# Picking one of the crystals that contain selenium to match a bulk modulus

Calculations with PET-MAD-S 1.6 in UPET, done one candidate at a time, were used to find which of 12 crystals that contain selenium has a bulk modulus of 45.62 GPa, within 1.00 GPa.

The mean nearest-neighbour distance of each candidate is known from earlier calculations:

| candidate | mean nearest-neighbour distance (Å) |
|---|---|
| CdHgSeS (P3m1) | 2.5950 |
| Sn2Pb4TeSe2S3 (Cm) | 2.8600 |
| ZnCd4Hg3Se8 (Cm) | 2.5955 |
| Cd10Te8SeS (Pm) | 2.7589 |
| Be3Cd4Te6Se (Cm) | 2.5316 |
| BeSe (zinc blende) | 2.2361 |
| LiLu4AlSe8 (F-43m) | 2.5491 |
| Cu2HgSiSe4 (I-42m) | 2.3822 |
| Zn3Hg3Te4Se2 (Cm) | 2.5991 |
| Ag3Bi2AsSe6 (P-3m1) | 2.8533 |
| Zn2Pb3Te4Se (C2/m) | 2.7407 |
| ZnCd3Te2Se2 (Cmm2) | 2.6059 |

The choice is guided by earlier results for crystals that contain selenium, where a larger mean nearest-neighbour distance mostly came with a lower bulk modulus. Cu2HgSiSe4 first: 62.89 GPa. That is above target. Next is ZnCd3Te2Se2, with a larger mean nearest-neighbour distance of 2.6059 Å. Result: 44.34 GPa. From a straight-line estimate the target should lie at a mean nearest-neighbour distance of about 2.5905 Å. Next is CdHgSeS (2.5950 Å), giving 52.20 GPa. Above target, so the next candidate has a larger mean nearest-neighbour distance: Zn3Hg3Te4Se2 at 2.5991 Å. It gives 44.97 GPa. This crystal meets the target within the tolerance. Total: four runs.